The aim is to find the biaxial strain in the (111) plane at which the mean nearest-neighbour distance of AlAs (zinc blende) reaches 2.433 Å, within 0.002 Å. This is determined by calculations with PET-MAD-S 1.6+D3(BJ) in UPET 0.3.1. Runs can be carried out at -2, -1, 0, +1 and +2 % and at no other settings.

Starting at -2 % gave 2.418 Å. It is known that stretching a crystal usually moves its atoms apart. Because the current value is too low, 0 % was chosen next, and it yielded 2.448 Å. A linear estimate from the last two results places the target near -1.0 %. The closest available setting is -1 %, which gave 2.433 Å. The target of 2.433 Å is thereby met within the tolerance, and the search was stopped.